Finding the share of Te replaced by Bi that sets the film height of HfTeS (sheet)

Here the share of Te replaced by Bi is varied until the film height of HfTeS (sheet) lies within 0.004 Å of 3.529 Å. Every run uses MACE-MPA-0 and the program MACE. The calculations can be carried out only at the following settings: 0, 8.33, 14.29 and 25 %.

Starting at 8.33 %, the result is 3.520 Å. Since the result is too low and its trend is not yet known, a second calculation is carried out at 25 %, giving 3.561 Å. From a linear estimate, about 12.0 % should hit the target. The closest available setting is 14.29 %, and its result is 3.540 Å. The search therefore ends without a setting that satisfies the tolerance. Settings 8.33 % and 14.29 % are neighbours and their results bracket 3.529 Å, yet both miss it by too much. The best we can offer is 8.33 %, with 3.520 Å, and a linear estimate puts the target at about 11.0 %.